To locate the thickness of a film with (100) faces giving a mean nearest-neighbour distance of 2.533 Å (within 0.003 Å) for WMoSi4 (C2/m), a series of LDA calculations was run in GPAW. The grid of settings comprised 3.9, 7.8, 11.7 and 15.6 Å only.

A first calculation was made at 15.6 Å and gave 2.545 Å.

The starting run was made at the end of the available range, and its value was too high. Only settings on one side were left, and 11.7 Å was tried next. It gave 2.532 Å. This was within the tolerance, and the search ended.